Among 10 crystals of space group R-3m that contain vanadium, the aim is a density of 11.9 g/cm³ within 0.3 g/cm³. Candidates are calculated one after another with r2SCAN in the unnamed plane-wave code.

The following table lists the known mean atomic mass of every candidate.

| candidate | mean atomic mass (u) |
|---|---|
| VSnO2 | 50 |
| V3Mo2 | 69 |
| Ti2Ta2VC5 | 57 |
| TiVC2 | 31 |
| Hf4VC5 | 82 |
| V5CN4 | 32 |
| V2Ir3Ru3 | 123 |
| V4C3O | 32 |
| Ta6V7 | 111 |
| TiV2C2 | 35 |

Guiding the choice is a trend seen in earlier results for crystals of space group R-3m that contain vanadium: a higher mean atomic mass mostly goes with a higher density.

1. A first calculation, for TiVC2, yields a density of 5.4 g/cm³.
2. With the value below the target, Ta6V7 is tried next for its higher mean atomic mass of 111 u. The result is 11.8 g/cm³.

The target of 11.9 g/cm³ is met within the tolerance by this crystal, and no further candidates are needed.